### Finding the strain along [0001] under uniaxial stress that gives Co2NiRu2Si10 (R3m) the wanted transverse strain

Which strain along [0001] under uniaxial stress gives Co2NiRu2Si10 (R3m) a transverse strain of 0.5 %, within 0.1 %? Calculations with PBE in VASP 6.6.1 will tell us. Before guessing, remember that the setting can only be -1.5, -0.75, +0.75 and +1.5 %, because those are the runs we are able to do.

Our first run is at +0.75 %, and it returns -0.2 %.

So far the result is too low. We know that a crystal that is stretched in one direction usually shrinks across it. That points us to -1.5 %, which comes out at 0.5 %. So we are within the tolerance of the target and can stop here.